Target: a maximum zone-centre phonon frequency without LO shift of 665.2 cm⁻¹ ± 30.0 cm⁻¹, sought among 13 crystals of space group R3m. Each candidate is a separate SevenNet-l3i5 calculation in SevenNet 0.13.0.

Each candidate's mean atomic mass, known in advance, is as follows.

| candidate | mean atomic mass (u) |
|---|---|
| AlBN2 | 16 |
| In2Pd3PCl | 88 |
| ZrNbC | 65 |
| InBN2 | 38 |
| TiNbSiC | 45 |
| In2SbP | 96 |
| TaCrCN | 65 |
| Ga2CO | 42 |
| In5Sb4As | 114 |
| GaAlAs2 | 62 |
| Al5As2P3 | 38 |
| CoNi2Cu2 | 61 |
| AlAuHgO4 | 70 |

The choice was guided by earlier results for crystals of space group R3m: where the mean atomic mass is higher, the maximum zone-centre phonon frequency without LO shift is mostly lower.

The search begins with TaCrCN, whose maximum zone-centre phonon frequency without LO shift comes out at 744.1 cm⁻¹. To bring the value down, a candidate with a higher mean atomic mass is needed. AlAuHgO4, whose mean atomic mass is 70 u, gives 645.2 cm⁻¹. The search ends with this crystal, whose result is within the tolerance.